For Sc3GaN4 (R-3m), we look for the biaxial strain in the (0001) plane that gives a minimum direct gap of 1.11 eV, to within 0.02 eV. Each run is an LDA (VWN) calculation in FLEUR MaX-R8.1. The crystal structures used here had been relaxed beforehand with PBEsol. The choice is restricted to -3.6, -2.4, -1.2 and 0 %, since these are the only settings at which a run can be made.

The first run, at 0 %, gives 1.46 eV.

An extreme setting was used first, and it produced a value above what we want. The search can only go one way from there. The next run, with -1.2 %, gives 1.35 eV.

A straight line through the last two runs reaches the target at about -3.8 %. The nearest setting available is -3.6 %, which gives 1.10 eV.

This is within the tolerance, and the search ends here after three runs.